One of 13 crystals that contain cobalt is to be identified whose net spin moment per atom comes to 0.719 μB, within 0.080 μB. The candidates are calculated in turn with PW91 in VASP. Before these calculations, the structures were relaxed with PBE.

The following table lists the candidates together with their density of states near the Fermi level, taken from earlier calculations.

```
candidate	structure	DOS within 0.2 eV of the Fermi level (states/eV per atom)
FeCo	P2_1/m	0.9
MnCo	C2/m	1.7
K2InCoF6	Fm-3m	0.9
MnCoNi3Pt3	P4mm	1.2
ScTaCo2	P4/mmm	1.2
Co3Ni2W2	I4mm	1.1
Sc2CoSiN4	P-6m2	0.8
CoPtRu2Si4	Pm	0.4
Zr3CoPd2Ge3	Amm2	0.7
FeCo	C2/m	1.0
CoCuAuPt	Pmm2	0.9
CoRu	Cmmm	1.4
Fe2CoNiB4	Pm	0.5
```

Within crystals that contain cobalt, those with a higher density of states near the Fermi level have in earlier results mostly shown a larger net spin moment per atom. The next candidate is chosen with this in mind.

1. The first calculation, for MnCoNi3Pt3, yields a net spin moment per atom of 1.026 μB.
2. The value lies above the target. Choosing a lower density of states near the Fermi level, the next candidate is Co3Ni2W2 at 1.1 states/eV per atom, giving 0.705 μB.

This is the crystal that was looked for, and the search stops here.